For MgSe (rock salt), the biaxial strain in the plane normal to [001] is varied until the band gap equals 2.43 eV within 0.01 eV. Each run is an r2SCAN calculation in the unnamed code. Only the settings -3, -2.5, -2, -1.5, -1, -0.5 and 0 % can be run.

Run 1 at 0 %: 2.48 eV. The first run used an end setting of the range and the result was too high. Only settings on one side remain. The next run uses −0.5 %, which gives 2.45 eV. By a linear estimate, the target lies at about −0.83 %. Running at the nearest available setting, −1 %, gives 2.43 eV. This is within tolerance of the target, and the search ends.

The following table records each run described above, in the order performed.

```
strain (%),band gap (eV)
0,2.48
-0.5,2.45
-1,2.43
```